# Crystals of space group Pm: a search by maximum zone-centre phonon frequency without LO shift

Here we have 15 crystals of space group Pm, and we look for one with a maximum zone-centre phonon frequency without LO shift of 173.72 cm⁻¹, within 20.00 cm⁻¹. The maximum zone-centre phonon frequency without LO shift is calculated for one candidate at a time with PET-OMat-S in UPET. The table below lists the volume per atom for each candidate, taken from earlier calculations.

```
candidate,volume per atom (Å³)
Mo2SiGe3,15.6
NbIr2MoO8,11.6
Co3IrSi4,12.4
Au3Pd3Sn2,18.0
Ti2V2Si3Ge,14.4
Ti2IrRuSi4,14.2
VGeN2F2,11.6
Ni2Ru2SiGe3,14.0
Co9CuAg2,12.1
GaIn3Sb2AsP,30.5
TiCoNi2Si4,12.9
InCuAgSn,21.1
Al2Ga2PN3,13.3
CoPtSi2,13.5
ZrTa3Si3Ge,16.3
```

To choose well, we use what earlier results show for crystals of space group Pm, namely that a larger volume per atom mostly comes with a lower maximum zone-centre phonon frequency without LO shift.

First we calculate Co9CuAg2 and get a maximum zone-centre phonon frequency without LO shift of 279.71 cm⁻¹. To bring the value down, we go to a crystal with a larger volume per atom: Ti2V2Si3Ge, at 14.4 Å³. This gives 463.14 cm⁻¹. The value for Ti2V2Si3Ge went the wrong way, even though its volume per atom suggested otherwise. So the volume per atom is not all that counts, and we continue. We are above the target, which points to a larger volume per atom. The next candidate is InCuAgSn, with a volume per atom of 21.1 Å³, and it gives 178.76 cm⁻¹. So this is the crystal we were looking for, and the search stops here after three runs.